### Exercise: adjusting the share of Sb replaced by Bi to set the volume per atom of TaFeSb (half-Heusler)

For TaFeSb (half-Heusler), which share of Sb replaced by Bi gives a volume per atom of 18.36 Å³, to within 0.06 Å³? Calculations with rSCAN, run in VASP, will tell us. The runs are restricted to 0, 25, 50, 75 and 100 %, and no other settings can be used.

At 25 %, the first calculation gives 17.49 Å³.

Since the value is too low and one run cannot indicate the direction, we try 0 % next. This gives 17.22 Å³.

This was the wrong direction. A run at 50 %, on the other side, yields 17.77 Å³.

That moved the value the right way, though not far enough. Going further, to 100 %, gives 18.35 Å³.

That is within the tolerance, so the search finishes after four runs.